This brief seeks the biaxial strain in the (001) plane that brings the volume per atom of Al2Ru (Fddd) to 13.929 Å³ within 0.040 Å³, using r2SCAN in the unnamed code. No settings other than -2, -1, 0, +1 and +2 % are available for calculation.

The search starts at -2 %, which gives 13.330 Å³.

0 % is chosen next because the value is too low and stretching a crystal usually gives it more volume. It gives 13.744 Å³.

From the last two runs, a linear estimate places the target at roughly +0.9 %. The run at +1 %, the nearest setting, yields 13.953 Å³.

This is within the tolerance, so the search ends.

The table below gives every run, in chronological order.

```
strain (%)  volume per atom (Å³)
-2                        13.330
0                         13.744
1                         13.953
```